Using PBE in VASP 6.6.1, we search for the strain along [100] under uniaxial stress that gives Ni3PdGe4 (Pm) a volume per atom of 14.448 Å³, within 0.004 Å³. At settings other than -2.4, -1.6, -0.8 and 0 %, no runs could be done.

We start at -1.6 %, which gives 14.415 Å³. Up to this point the value was too low. It is known that stretching a crystal usually gives it more volume, so the search moved to 0 % and obtained 14.476 Å³.

A linear estimate based on the last two runs points to about -0.73 %. We therefore run at -0.8 %, the closest available setting, and obtain 14.446 Å³. The difference from the target is within the tolerance, and the search was complete after three runs.